Which of 8 sheets that contain indium has an ionisation energy of 5.39 eV, within 0.02 eV? The ionisation energy is calculated with LDA in VASP, one candidate at a time. All structures had first been relaxed, using PBE+D3(BJ).

Earlier calculations give the band gap of each candidate:

```
candidate                    form  band gap (eV)
GaInSeS              single layer          1.200
InSe                 single layer          1.526
InBrO                    2 layers          2.042
In2NCl               single layer          0.962
GaInTeSe                 2 layers          0.753
GaInSe2                  4 layers          0.562
InS        turned 180°, S over In          1.236
GaInS2                   2 layers          1.384
```

For sheets that contain indium, earlier results link a larger band gap to a higher ionisation energy in most cases, which guides the choice of candidate.

For GaInS2, the first candidate, the ionisation energy is 6.12 eV.

This is more than the target, which points toward a smaller band gap. GaInTeSe, with 0.753 eV, gives 5.38 eV.

The search therefore ends here with the crystal sought.